# Finding the biaxial strain in the (0001) plane at which GePbB2O6 (R-3) has the required mean nearest-neighbour distance

For GePbB2O6 (R-3), the biaxial strain in the (0001) plane that gives a mean nearest-neighbour distance of 1.5650 Å, within 0.0010 Å, is sought here with PBEsol in VASP. Calculations can be carried out only at the following settings: -3, -1.5, 0, +1.5 and +3 %.

The first run, at 0 %, gives 1.5507 Å. At this stage the value is too low. Given that stretching a crystal usually moves its atoms apart, +1.5 % is the setting to try next, and it gives 1.5574 Å. The last two runs, joined by a straight line, put the target near +3.2 %. +3 % is the closest available setting and gives 1.5650 Å. This is within the tolerance of the target, and the search ends.